Calculations with MACE-MPA-0, run in MACE, are used here to find which of 15 crystals that contain potassium has a transverse speed of sound of 4.320 km/s, within a tolerance of 0.100 km/s, testing one candidate at a time.

Each candidate comes with a known mean atomic mass, as listed here.

```
candidate       structure  mean atomic mass (u)
K2TaAsO6            Fm-3m                  43.0
K4AgAuBi2            C2/m                 109.9
K2Y2SO3                Pm                  42.0
KScNb2O6             Amm2                  36.6
KNbSO2               P4mm                  39.2
CsKSnCl6            F-43m                  55.9
K2NbBiO6            Fm-3m                  47.6
KBiO2                R-3m                  70.0
KSn2BiO6             C2/m                  58.1
KVO2               P4/mmm                  30.5
KAs2          cubic Laves                  63.0
K2TaSbO6            Fm-3m                  47.7
CsRbK2Nb4O12       I4/mmm                  43.0
KSn2BiO6            Fm-3m                  58.1
KHf2AlO6            Fm-3m                  51.9
```

In earlier results for crystals that contain potassium, the mean atomic mass and the transverse speed of sound have mostly moved in opposite directions, so that a higher mean atomic mass meant a lower transverse speed of sound. The search follows this trend.

Starting with KBiO2, we find a transverse speed of sound of 2.316 km/s.

The last result lies below the target, which calls for a lower mean atomic mass. The candidate KScNb2O6, at 36.6 u, yields 3.489 km/s.

The result is below the target. Turning to a crystal with a lower mean atomic mass, we pick KVO2 (30.5 u) and get 4.281 km/s.

This result is within the tolerance, and so this crystal is the answer to the search.